To find which of 12 crystals that contain iridium came to a mean nearest-neighbour distance of 1.84 Å, within 0.03 Å, candidates were calculated singly in the unnamed plane-wave code with PBEsol.

The mean atomic mass was already known for each candidate and is listed below.

```
candidate   structure  mean atomic mass (u)
MnCoIrSi        F-43m                  83.5
InFe3Ir4         Pmmm                 131.4
TiAlRhIr         P4mm                  92.5
PdIrGe2          P2_1                 111.0
VIr3           I4/mmm                 156.9
V5Ir             Cmmm                  74.5
TaVIr            Pnma                 141.4
IrRuO4         I4_1md                  59.5
Al3CoPtIr        P4mm                  87.9
CoIrMo           Imma                 115.7
Ir3SiO8          Immm                  61.1
Al4NiIr2Ru       R-3m                  81.5
```

The search was guided by a trend seen earlier for crystals that contain iridium: where the mean atomic mass was higher, the mean nearest-neighbour distance was mostly larger as well. First, VIr3 was taken, giving a mean nearest-neighbour distance of 2.68 Å. Since the value exceeded the target, the next candidate was Ir3SiO8, with a lower mean atomic mass of 61.1 u. Its result was 1.86 Å. With this result the crystal sought was found, and no further candidates were calculated.